# Screening of crystals that contain tellurium for effective electron mass

The objective is to find, among 11 crystals that contain tellurium, a crystal whose effective electron mass is 0.53 mₑ within 0.02 mₑ. Each candidate is calculated separately with MS2 in VASP 6.6.1. Earlier calculations provide the band gap for each candidate. These values are given in the following table.

```
candidate    structure  band gap (eV)
Cd4Te2SeS         P3m1           0.46
MgHgTeSe          Pmm2           0.72
SrTe         rock salt           2.05
Cd5Te2Se2S        Imm2           0.81
K3NaTe2O6          P-3           3.75
Cd4TeSeS2           Cm           0.78
MgCdTeSe          Pmm2           1.56
MgMnTeSe          Pmm2           1.92
Mg3CdTe2Se2       Pmmm           0.41
ZnCdTe2          P-4m2           1.17
ZnTe               R3m           1.61
```

Within crystals that contain tellurium, earlier results show a larger effective electron mass for most of those with a larger band gap. This serves as a guide in choosing among the candidates. The search begins with K3NaTe2O6. Its effective electron mass is calculated as 1.20 mₑ. The result lies above the target, so MgMnTeSe is taken next because of its smaller band gap of 1.92 eV. It gives 0.53 mₑ. This is the crystal that was sought, and the search ends.